At which pressure does the lattice parameter b of Sc2TaNbO8 (Pnc2) reach 4.451 Å, within 0.006 Å? Calculations with PBEsol in VASP answer this. Runs can only be done at 0, 4, 8, 12 and 16 GPa. Nothing in between is available.

We start at 16 GPa and obtain 4.397 Å. We know that pressure usually shortens the lattice parameters. With the value so far too low, the next setting to try is 8 GPa. It gives 4.454 Å. That is close enough to the target of 4.451 Å, so the search stops here after two runs.